For Cs2NaBiI6 (Fm-3m), a volume per atom of 46.684 Å³ is targeted, with a tolerance of 0.070 Å³. The biaxial strain in the (111) plane is varied, and each setting is calculated with r2SCAN in VASP. The calculations are available only at the following settings: -1.5, -0.75, 0, +0.75 and +1.5 %.

A first calculation is made at -0.75 %. It yields 46.838 Å³. It is known that stretching a crystal usually gives it more volume. With the current value too high, this fixes the side on which the next setting lies. The run at -1.5 % gave 46.477 Å³. No available setting gives a result within the tolerance. The target of 46.684 Å³ is bracketed by the neighbouring settings -1.5 % and -0.75 %. Of these, -0.75 % comes closest, with 46.838 Å³. A straight line through the two results meets the target at roughly -1.07 %.